# Finding the pressure at which ReMoTe2S2 (P-6m2) reaches a target lattice parameter a

To answer at which pressure the lattice parameter a of ReMoTe2S2 (P-6m2) reaches 3.3232 Å within 0.0040 Å, runs with PBE+D3(BJ) in VASP are carried out. Within this work, runs are possible at 0, 1.5, 3, 4.5 and 6 GPa and at no other settings.

At 0 GPa, the first run yields 3.3748 Å.

It is known that pressure usually shortens the lattice parameters. With the present value too high, the next run therefore uses 1.5 GPa, which yields 3.3569 Å.

The last two runs, joined by a straight line, place the target at about 4.3 GPa. At 4.5 GPa, the nearest setting to that, the result is 3.3219 Å.

Since this result is close enough to the target of 3.3232 Å, the search ends.